# Finding the strain along [100] under uniaxial stress that gives ScGaN2 (P4/mmm) a wanted volume per atom

The aim is to find the strain along [100] under uniaxial stress at which ScGaN2 (P4/mmm) has a volume per atom of 10.36 Å³, to within 0.01 Å³. Runs are made with PBEsol in VASP 6.6.1. The calculations are limited to -2.4, -1.6, -0.8 and 0 %, and no other settings are possible.

Starting at 0 %, the value comes out as 10.47 Å³.

So far the result is too high. From physics we know that stretching a crystal usually gives it more volume. Following that, the next run is at -0.8 %, which gives 10.42 Å³.

A linear estimate through the two latest runs points to about -1.76 %. Taking the nearest setting, -1.6 %, we obtain 10.37 Å³.

The result falls within the tolerance. No further runs are needed.